### Formation energy as the selection criterion among crystals that contain tantalum

This search looked for a formation energy of −0.65 eV/atom, within 0.10 eV/atom, among 11 crystals that contain tantalum. The formation energy was computed candidate by candidate with PBEsol in VASP 6.6.1.

The table below records the mean nearest-neighbour distance of each candidate, taken from earlier calculations.

| candidate | structure | mean nearest-neighbour distance (Å) |
|---|---|---|
| Ta2Nb2VC5 | R3m | 2.180 |
| LiTaO3 | P4/mbm | 2.051 |
| TaVRu2O8 | Cmm2 | 1.922 |
| TaNb3Se8 | P2/m | 2.549 |
| Li2Ta3MnO8 | R3m | 1.996 |
| TiTaC2 | P4/mmm | 2.180 |
| TaAl10Cu | R-3 | 2.718 |
| TaVP2 | P4/mmm | 2.460 |
| GdTaO4 | P2/c | 1.986 |
| HfTiTaNbN4 | P2/m | 2.174 |
| Y2TaNbO8 | P1 | 2.029 |

The choice of candidates followed a trend seen in earlier results for crystals that contain tantalum: where the mean nearest-neighbour distance was larger, the formation energy was mostly higher as well.

The first candidate was TaVP2, with a calculated formation energy of −0.49 eV/atom. Above target, so the search moved to a smaller mean nearest-neighbour distance: Ta2Nb2VC5 (2.180 Å) gave −0.61 eV/atom. With this result inside the tolerance, the crystal was identified and no further candidates were examined. The search used two runs.